Here it is shown how the biaxial strain in its plane can be found at which the mean nearest-neighbour distance of GeSe (single layer) equals 2.5366 Å to within 0.0004 Å. Each run is a calculation with PBE in GPAW. Calculations can be run only at the following settings: 0, +0.75, +1.5 and +3 %.

To begin with, a calculation is made at 0 %. It gives 2.5386 Å.

The first run was made at an end of the range, and the value obtained was too high. Only the settings on one side therefore remain, so +1.5 % is tried next. It gives 2.5343 Å.

By a linear estimate through the last two points, about +0.70 % would be needed. The run is therefore made at +0.75 %, the nearest available setting, and gives 2.5364 Å.

The result is close enough to the target, 2.5366 Å, and no further runs are needed. In total, three runs were made.